Which of 8 crystals of space group P4/mmm that contain sulfur has a maximum atomic spin moment of 2.72 μB, within 0.02 μB? The maximum atomic spin moment is calculated with PBEsol in the unnamed code, one candidate at a time. For each candidate, the mean nearest-neighbour distance is known from earlier calculations:

| candidate | mean nearest-neighbour distance (Å) |
|---|---|
| Ba2FeHgS4 | 2.51 |
| CrHgPb2S4 | 2.47 |
| LaNdS2 | 2.87 |
| ZnCoPb2S4 | 2.36 |
| Sr2CrHgS4 | 2.48 |
| Gd4BiSbS4 | 2.85 |
| Ba2CrHgS4 | 2.52 |
| Ca2CrHgS4 | 2.44 |

Earlier results for crystals of space group P4/mmm that contain sulfur show that those with a larger mean nearest-neighbour distance mostly have a larger maximum atomic spin moment. This guides the choice.

The first candidate is CrHgPb2S4, with a maximum atomic spin moment of 2.84 μB. The value is too high, so Ca2CrHgS4 is tried next for its smaller mean nearest-neighbour distance of 2.44 Å. It gives 2.71 μB. The search therefore ends here with the crystal sought.